**Searching crystals that contain tantalum for a target shear modulus**

The search is for a crystal among 14 crystals that contain tantalum whose shear modulus is 208 GPa, within 7 GPa. Candidates are calculated one at a time with PET-OMAD-S in UPET 0.3.1. For each candidate the formation energy is already known from earlier work of this kind and appears in the table that follows.

\begin{tabular}{lrr}
\hline
candidate & structure & formation energy (eV/atom) \\
\hline
Ta3VN4 & P-6m2 & -1.3351 \\
Ta10NbV & C2/m & 0.0166 \\
TaWCN & P31m & -0.6849 \\
TiTaRu2 & Heusler & -0.5386 \\
Ta2Al5Pt & P4/mmm & -0.3122 \\
Ta3Sb & Pm-3n & -0.1457 \\
TaNb3V2C6 & C2/m & -0.5660 \\
Ti3Ta2 & P3m1 & 0.0971 \\
Ta3NbC4 & P4/mmm & -0.6763 \\
TaWSi2Ge2 & Cmmm & -0.2754 \\
TaNb3P4 & Pmm2 & -1.0836 \\
HfTa3Si4 & Pm & -0.6177 \\
HfTa6NbC4 & Cm & -0.6464 \\
TaW3Si8 & C2/m & -0.4525 \\
\hline
\end{tabular}

For crystals that contain tantalum, previous results indicate that the shear modulus is mostly lower where the formation energy is higher. The search uses this to select candidates.

1. The first candidate is HfTa6NbC4, whose shear modulus comes out as 103 GPa.
2. Since the value is too low, Ta3VN4 is chosen next for its lower formation energy of -1.3351 eV/atom. It yields 208 GPa.

This crystal is therefore the one sought, and the search ends.